### Screening crystals of space group Cm that contain selenium by Debye temperature

We calculate the Debye temperature of 9 crystals of space group Cm that contain selenium one by one with SevenNet-l3i5+D3(BJ) in SevenNet until one reaches 167.59 K within 5.00 K.

The mean atomic mass of each candidate is already known and appears in the following table.

```
candidate,mean atomic mass (u)
Mg2Zn6TeSeS6,52.5
InCdAgSe3,95.3
Mg3Cd3Se2S4,58.0
Zn3CdHg2Se6,98.6
Mg8TeSeS6,37.1
Bi2Sb4Te8Se,133.7
MgCd2HgSe4,95.7
Mg5Zn3TeSeS6,44.8
Mg4TeSe3,57.7
```

Among crystals of space group Cm that contain selenium, a higher mean atomic mass mostly goes with a lower Debye temperature, according to earlier results. The search uses this to pick the next candidate. The first candidate is Mg3Cd3Se2S4, and its Debye temperature comes out as 329.01 K. The result is too high. A higher mean atomic mass points to Zn3CdHg2Se6, with 98.6 u, and the calculation gives 166.64 K. The value lies within the tolerance, so this is the crystal in question and no further candidates need checking.